We looked for the shear strain between [100] and [001] that brings the band gap of AlGaIn2N4 (I-4) to 0.925 eV, with a tolerance of 0.007 eV, using PBEsol in VASP 6.6.1. Only the settings 0, +1.5, +3 and +4.5 % were possible for the runs.

The first run, at 0 %, gives 0.951 eV. The value from the first run, at the extreme setting, was too high. With only one direction left to go, we moved on to +1.5 %. This run gave 0.921 eV.

This is close enough to 0.925 eV, and we are done after two runs. To hit 0.925 eV exactly, interpolation between the runs suggests a setting of about +1.30 %.